# Matching a wanted bulk modulus within a set of crystals of space group R-3m that contain tellurium

The target is a bulk modulus of 56.90 GPa, within 1.00 GPa. There are 10 crystals of space group R-3m that contain tellurium to choose from. Each is calculated in turn with PET-OMat-S in UPET.

We start from known values of the formation energy. Earlier calculations give them for all candidates, as listed below.

```
candidate  formation energy (eV/atom)
MnNiTe2                       −0.0339
Pb5TeSe4                      −0.5332
ScTlTe2                       −0.9356
InCuTe2                       −0.1308
NaSbTe2                       −0.4590
CuPTe2                         0.1457
Pb2TeSe                       −0.4866
GdLuTe2                       −1.2746
In2TeS                        −0.3289
NiSnTe2                       −0.1346
```

Earlier results for crystals of space group R-3m that contain tellurium show a trend. Those with a higher formation energy mostly have a higher bulk modulus. We use this to guide the choice.

1. For CuPTe2, the first candidate, the calculated bulk modulus is 68.12 GPa.
2. The value exceeds the target. In2TeS, whose formation energy is lower at −0.3289 eV/atom, is calculated next. It gives 46.57 GPa.
3. Joining the last two results by a straight line points to a formation energy near −0.1014 eV/atom. InCuTe2 is nearest among those left, with −0.1308 eV/atom, and gives 57.16 GPa.

This is the crystal we were looking for. No more candidates are needed.